## Finding the biaxial strain in the (001) plane that gives AlAs (zinc blende) a chosen maximum zone-centre phonon frequency without LO shift

This protocol describes a search for the biaxial strain in the (001) plane at which the maximum zone-centre phonon frequency without LO shift of AlAs (zinc blende) equals 357 cm⁻¹ within 1 cm⁻¹. All runs use PBE in Quantum ESPRESSO 7.5. No settings other than -3, -2, -1 and 0 % can be used for a run.

We begin with 0 %, which yields 346 cm⁻¹.

Because the opening run was made at an extreme setting and already gave a value that is too low, the search can only move in one direction. We continue with -2 %, which yields 357 cm⁻¹. Since this value is within the tolerance, we stop here, after two runs.